# Screening crystals that contain beryllium for a target Debye temperature

Using VASP 6.6.1 with PBEsol, I determine which of 8 crystals that contain beryllium has a Debye temperature of 383.3 K, to within 5.0 K, by calculating one candidate after another. Before starting, I collect the known volume per atom of each candidate from earlier calculations in a table.

| candidate | structure | volume per atom (Å³) |
|---|---|---|
| ZnBe3Cd2Te3Se3 | P31m | 24.0 |
| BeHgS2 | R3m | 19.3 |
| Be4CdSe4S | Imm2 | 18.3 |
| MnBe3Se4 | P-43m | 18.7 |
| Be3HgS4 | P-43m | 16.7 |
| NaBeBi | P6_3/mmc | 24.2 |
| Be5Pt | F-43m | 8.7 |
| Be2SiSnSbAs3 | P1 | 21.7 |

Earlier results for crystals that contain beryllium show that those with a larger volume per atom mostly have a lower Debye temperature. I use this to guide the choice of the next candidate. My first calculation is for MnBe3Se4. It gives 342.6 K. Too low. The next candidate has a smaller volume per atom: Be3HgS4 (16.7 Å³). The result is 390.6 K. A straight line through the last two results puts the target at a volume per atom of about 17.0 Å³. Among the remaining candidates, Be4CdSe4S comes nearest (18.3 Å³). It gives 381.8 K. The result is close enough to 383.3 K, so this crystal is my answer.